## Finding the biaxial strain in the (001) plane that sets the mean nearest-neighbour distance of YScSi2O7 (C2)

At what biaxial strain in the (001) plane does the mean nearest-neighbour distance of YScSi2O7 (C2) reach 1.7292 Å, to within 0.0005 Å? We answer this with calculations using PET-MAD-S 1.6 in UPET. We are restricted to the settings 0, +1.2, +2.4 and +3.6 %, since runs are possible at these and at no others.

The first run, at 0 %, gives 1.7248 Å.

Our value is too low at this stage. Since stretching a crystal usually moves its atoms apart, the next setting to try is +1.2 %, and it gives 1.7290 Å.

The value is now close enough to 1.7292 Å, and no further runs are needed.